## Screening crystals that contain selenium for a target density

Goal: find a crystal among 13 crystals that contain selenium with a density of 4.193 g/cm³ ± 0.200 g/cm³. Each candidate gets its own vdW-DF-cx run in SIESTA 5.4.2. The candidates, with their mean atomic mass, which is known already:

```
candidate  structure  mean atomic mass (u)
Mg5Zn2Se7       Immm                    58
TaMoSe4        P-6m2                    99
GaIn3Se6          R3                    89
Sn2TeSe       P4/mmm                   111
GeSe       NiAs type                    76
GePbSeS          R3m                    98
ZrMoSe4        P-6m2                    84
Se2C            Pnma                    57
PtMoTeSe3       P3m1                   109
SnTeSe        P6_3mc                   108
Al2TeSe        P-3m1                    65
Hg2Pb3Se5       C2/m                   142
Bi4SeS5       P2_1/m                   108
```

Earlier results for crystals that contain selenium show that those with a higher mean atomic mass mostly have a higher density as well. That guides which candidate to try.

PtMoTeSe3 goes first and comes out at 8.428 g/cm³. The result is above the target, so the next candidate should have a lower mean atomic mass. Se2C has 57 u and comes out at 3.046 g/cm³. A straight line through the last two results puts the target at a mean atomic mass of about 68 u. Among the remaining candidates, Al2TeSe comes nearest, at 65 u. It gives 3.863 g/cm³. A linear estimate from the two most recent results suggests a mean atomic mass of approximately 68 u. The nearest remaining candidate is GeSe, with 76 u, which yields 5.387 g/cm³. Nothing found after four runs. The goal was 4.193 g/cm³, and the results point to a mean atomic mass somewhere between 65 u and 76 u. No candidate left to try sits in that range. The nearest value came from Al2TeSe, with 3.863 g/cm³.